The aim was to find, among 11 crystals that contain cadmium, a crystal with a minimum direct gap of 1.650 eV within 0.050 eV. Calculations used LDA in Quantum ESPRESSO, one candidate after another. The structures used here had been relaxed with PBE. Below, the candidates are listed with their known mean atomic mass.

<table>
<tr><th>candidate</th><th>mean atomic mass (u)</th></tr>
<tr><td>Mg3CdO4 (P3m1)</td><td>31.17</td></tr>
<tr><td>MgCdSe2 (P3m1)</td><td>73.66</td></tr>
<tr><td>ZnBeCdS3 (P3m1)</td><td>47.16</td></tr>
<tr><td>ZnCdTeSe (R3m)</td><td>96.09</td></tr>
<tr><td>Mg2ZnCdO4 (P4mm)</td><td>36.30</td></tr>
<tr><td>Y4CdAs4S (R3m)</td><td>79.98</td></tr>
<tr><td>Zn2Cd2Te3Se (R3m)</td><td>102.17</td></tr>
<tr><td>Mg3Zn4CdO8 (Pm)</td><td>35.93</td></tr>
<tr><td>MgCdSn2O6 (R3)</td><td>47.01</td></tr>
<tr><td>ZnCdTe2 (P3m1)</td><td>108.25</td></tr>
<tr><td>MgZn2CdTe4 (Cm)</td><td>97.23</td></tr>
</table>

We guided the choice by a trend seen in earlier results for crystals that contain cadmium. Those with a higher mean atomic mass mostly show a smaller minimum direct gap. We began with ZnCdTe2, which gives 0.391 eV. To raise the result, we chose Mg2ZnCdO4, whose mean atomic mass is lower (36.30 u). This gives 1.694 eV. This is the crystal that was sought.